The question here is which biaxial strain in the (010) plane gives NiPd2PtSi4 (Pm) a density of 8.564 g/cm³, within 0.010 g/cm³. We calculate the density with PBEsol, using VASP. We can only run the calculations at -2, -1, 0, +1 and +2 %.

We begin with a run at +1 %, which gives 8.533 g/cm³.

The current value is too low, and stretching a crystal usually lowers its density. The next setting is therefore −1 %. It returns 8.650 g/cm³.

Because one result at −1 % and one at +1 % enclose the target, we place the next run at 0 %, between them, which gives 8.591 g/cm³.

The target of 8.564 g/cm³ lies between the results for 0 % and +1 %, two neighbouring settings, but neither result falls within the tolerance. The closest is 0 %, with 8.591 g/cm³. A straight line between the two results reaches the target at about +0.5 %.